We want to find the pressure at which AlBN2 (P-6m2) has a band gap of 3.427 eV, within 0.030 eV. The runs are done with G0W0@LDA, using ABINIT. For the structures themselves we relied on a previous relaxation with rVV10. The calculations are limited to a fixed set of settings, namely 0, 2, 4 and 6 GPa, and no values in between are available.

A first run at 0 GPa yields 3.905 eV.

With the first run at one end of the range and its value too high, there is only one direction left to search. 4 GPa comes next and yields 3.424 eV.

That meets the tolerance, and we can stop after two runs.

If we interpolate between the runs, the value of exactly 3.427 eV falls near 3.98 GPa.